Matching a target lattice parameter a in SrO (rock salt) by varying the share of Sr replaced by Mg

For SrO (rock salt), a lattice parameter a of 5.0714 Å is wanted, within 0.0300 Å. The share of Sr replaced by Mg that gives it is found from SevenNet-l3i5+D3(BJ) calculations in SevenNet 0.13.0. No settings other than 0, 25, 50 and 75 % can be used for the runs.

The search is started at 0 %. The result is 5.1596 Å. Too high a value was returned by the first run. That run had been made at an extreme setting. For this reason the remaining candidates all lie on one side, and 50 % is taken next. The result is 4.8060 Å. The target is bracketed by 0 % and 50 %. A setting in between, 25 %, is taken. It gives 4.9990 Å. Between 0 % and 25 %, no further settings are available. The target of 5.0714 Å falls between their results, but neither is within the tolerance. The closer value, 4.9990 Å, is given by 25 %. By a straight line between the two results, the target would be reached at about 14 %.